### Pressure that gives ThAu2 (P6/mmm) the wanted volume per atom

Calculations with PBEsol in the unnamed code are used to find a suitable pressure for ThAu2 (P6/mmm). The target is a volume per atom of 21.879 Å³. The tolerance is 0.050 Å³. Runs are possible only at the following settings: 0, 1.5, 3, 4.5 and 6 GPa.

Run one uses 3 GPa. It yields 21.381 Å³. The value so far is too low. Since pressure lowers the volume per atom, the next setting is taken from the side this points to. That setting is 1.5 GPa. It gives 21.636 Å³. The last two results define a straight line. This line meets the target at about 0.1 GPa. The next run uses the nearest setting, 0 GPa, and gives 21.907 Å³. This value, 21.907 Å³ at 0 GPa, lies within the tolerance. The search is complete after three runs.